For Ca2ClF3 (R3m), we look for the pressure that brings the lattice parameter c to 23.01 Å, within 0.05 Å. Each run uses PBE in Quantum ESPRESSO. Here the calculations cover 0, 2, 4 and 6 GPa and no other settings.

We begin with 0 GPa, which gives 23.83 Å. Right now we are too high. Here the physics helps: pressure usually shortens the lattice parameters. That points us to 2 GPa, which gives 23.35 Å. The linear estimate from the last two runs puts the target at about 3.4 GPa. So we go to 4 GPa, the nearest setting we have, which gives 23.03 Å. We are within the tolerance now, so we can stop. In total it takes three runs.